### Searching crystals that contain indium for a wanted elastic constant C33

We search 10 crystals that contain indium for an elastic constant C33 of 142.2 GPa, within 10.0 GPa, using PET-OMAD-S calculations in UPET 0.3.1, one candidate after another. For each candidate, the volume per atom was obtained in earlier calculations. The values are collected here.

\begin{tabular}{lr}
\hline
candidate & volume per atom (Å³) \\
\hline
SrMg2ZnIn (I4mm) & 25.28 \\
In5Sb4P (R3m) & 32.64 \\
Ga2InSbN2 (P3m1) & 16.82 \\
YSc2InN4 (I4/mmm) & 12.36 \\
GaInN2 (P4/nmm) & 11.15 \\
Ga3In4As2P5 (R3m) & 23.90 \\
InCuAg2 (P-6m2) & 16.98 \\
Ga3InB2N6 (P3m1) & 10.15 \\
ScAl2InN4 (I-4) & 12.47 \\
GaIn2P3 (I-4m2) & 23.57 \\
\hline
\end{tabular}

For crystals that contain indium, the volume per atom and the elastic constant C33 mostly move in opposite directions in earlier results, with a larger volume per atom going with a lower elastic constant C33. The choice below follows this.

The first candidate is SrMg2ZnIn, with an elastic constant C33 of 57.3 GPa. The result is too low, so the search moves to a smaller volume per atom. For GaIn2P3, with 23.57 Å³, the value is 101.7 GPa. With the value below the target, InCuAg2 is chosen for its smaller volume per atom of 16.98 Å³. It yields 142.9 GPa. Here the search ends, since this is the crystal we wanted.